### The elastic constant C33 of crystals of space group P-3m1 and the search for a target value

Which of 8 crystals of space group P-3m1 has an elastic constant C33 of 83.35 GPa, within 10.00 GPa? This is found by calculations with r2SCAN in the unnamed code, one candidate at a time.

The mean nearest-neighbour distance of each candidate is known from earlier calculations. The values are listed below.

\begin{tabular}{lr}
\hline
candidate & mean nearest-neighbour distance (Å) \\
\hline
Sr3Ti2RuO9 & 2.11 \\
Cs2PdC2 & 2.24 \\
Ge3SeS2 & 2.72 \\
Mg3As2 & 2.66 \\
Ta2NbC3 & 2.23 \\
AgPdSn2 & 2.75 \\
Mg3Bi2 & 2.96 \\
Nb4W5 & 2.75 \\
\hline
\end{tabular}

It has been found for crystals of space group P-3m1 that, where the mean nearest-neighbour distance is larger, the elastic constant C33 is mostly lower. This guides the search. First, Nb4W5 is calculated. The result is 360.91 GPa. This is too high. So a crystal with a larger mean nearest-neighbour distance is taken next: Mg3Bi2, with 2.96 Å. It gives 77.75 GPa. This crystal meets the requirement. The search is finished after two runs.